Search for a specific Young's modulus among crystals that contain zinc

Among 11 crystals that contain zinc, I looked for one with a Young's modulus of 52.84 GPa (within 2.00 GPa), calculating candidates one by one with Stillinger-Weber in LAMMPS. Listed here is the mean nearest-neighbour distance of each candidate, as obtained in earlier calculations.

```
candidate      structure  mean nearest-neighbour distance (Å)
Zn4TeSe2S             Pm                                 2.43
Zn3CdTe2Se2           Pm                                 2.52
Zn6Te2SeS3          Pmm2                                 2.44
Zn3Hg3Te5Se         P3m1                                 2.65
Zn2HgTe2Se          Imm2                                 2.59
Zn4TeS3             P3m1                                 2.38
ZnCd3SeS3           Amm2                                 2.45
Zn2CdHg2Te5           Cm                                 2.70
Zn4Te2SeS           Amm2                                 2.47
Zn3Cd5Te8             Cm                                 2.70
Zn2CdHgTe2Se2         Pc                                 2.55
```

The choice of the next candidate is guided by earlier results for crystals that contain zinc, in which a larger mean nearest-neighbour distance mostly coincided with a lower Young's modulus.

The calculation for Zn2CdHg2Te5, the first candidate, gives 47.33 GPa. Since the result is below the target, I chose a crystal with a smaller mean nearest-neighbour distance, namely Zn3Hg3Te5Se (2.65 Å), which gave 46.60 GPa. For Zn3Hg3Te5Se, the outcome departed from the target instead of approaching it, indicating that the mean nearest-neighbour distance is only a rough guide. Since the result is below the target, I chose a crystal with a smaller mean nearest-neighbour distance, namely Zn2HgTe2Se (2.59 Å), which gave 53.85 GPa. This crystal is accordingly the one that was being looked for, and no further candidates need to be examined.